Looking for the biaxial strain in the (001) plane that gives GaInP2 (P-4m2) a mean nearest-neighbour distance of 2.4577 Å (within 0.0010 Å). Using PET-OMat-S in UPET 0.3.1. The available settings are 0, +0.8, +1.6 and +2.4 %. Nothing in between can be run.

Run 1, at 0 %, gives 2.4497 Å. Value too low at this point. Stretching a crystal usually moves its atoms apart, so we try +0.8 % next. The run gives 2.4571 Å. Close enough to 2.4577 Å. Search done after two runs.